**A target substitution energy among lead-doped crystals that contain carbon**

One candidate at a time, the substitution energy of 9 lead-doped crystals that contain carbon is calculated with PBEsol in the unnamed code until one comes to 1.209 eV within 0.300 eV. The table sets out the change in volume per atom of every candidate, as known from earlier calculations.

```
candidate	crystal structure	defect	change in volume (%)
TaVC2	R-3m	Pb-doped, cell of 28 atoms	3.02
Ta2VC3	Immm	Pb-doped, cell of 30 atoms	2.67
Ta3NbC4	Cmmm	Pb-doped, cell of 32 atoms	2.48
Ti3AlC	Pm-3m	Pb-doped, cell of 40 atoms	0.74
TaNbC2	Pmma	Pb-doped, cell of 32 atoms	2.12
NaIn2TlC2	P-6m2	Pb-doped, cell of 24 atoms	-0.70
HfTi2CN2	Imm2	Pb-doped, cell of 30 atoms	4.00
Nb2AlC	P6_3/mmc	Pb-doped, cell of 32 atoms	1.47
Hf3Ti3C2N4	Cm	Pb-doped, cell of 36 atoms	3.66
```

For lead-doped crystals that contain carbon, earlier data link a larger change in volume per atom to a higher substitution energy in most cases, and this steers the selection.

Starting with Pb-doped TaVC2, the calculated substitution energy is 8.460 eV.

Too high, so the search moves to a smaller change in volume per atom and takes Pb-doped Ti3AlC, with 0.74 %. The result is 0.555 eV.

Drawing a straight line through the last two points gives a change in volume per atom of roughly 0.93 %. Nearest among the rest is Pb-doped Nb2AlC (1.47 %), yielding 1.070 eV.

Close enough to 1.209 eV, so this crystal is the one looked for.